Searching among crystals of space group P4/nmm for a wanted minimum optical phonon frequency

We want to find, among 10 crystals of space group P4/nmm, a crystal with a minimum optical phonon frequency of 136.3 cm⁻¹, allowing 5.0 cm⁻¹ either way. The minimum optical phonon frequency is calculated for one candidate after another with PBEsol in Quantum ESPRESSO. Before we start, it helps to look at the bulk modulus of each candidate, which is known from earlier calculations.

```
candidate  bulk modulus (GPa)
ZrSiO                   186.3
RbLiO                     9.6
RbLiSe                   23.7
CsLaMoO5                 37.6
PbIF                     19.8
ScAlN2                  223.5
CsLiSe                   20.5
KLiSe                    26.7
NaLiSe                   31.6
SrZnPF                   65.8
```

Earlier results for crystals of space group P4/nmm show that those with a higher bulk modulus mostly have a higher minimum optical phonon frequency. We can use this to guide our choice.

We start with CsLaMoO5. The calculation gives 34.8 cm⁻¹.

Too low. The next candidate should have a higher bulk modulus, so we take ScAlN2, at 223.5 GPa, and get 169.0 cm⁻¹.

From a linear estimate through the last two points, the target lay near a bulk modulus of 178.2 GPa. The nearest candidate left was ZrSiO, with 186.3 GPa. Its result was 153.8 cm⁻¹.

Too high. The next candidate should have a lower bulk modulus, so we take SrZnPF, at 65.8 GPa, and get 78.1 cm⁻¹.

The search is now finished, and it has not found the crystal we were after. From the rule behind the search and the values computed so far, the bulk modulus should fall between 65.8 GPa and 186.3 GPa. Checking the remaining candidates shows that none of them is in this range. The nearest result came from ZrSiO, at 153.8 cm⁻¹.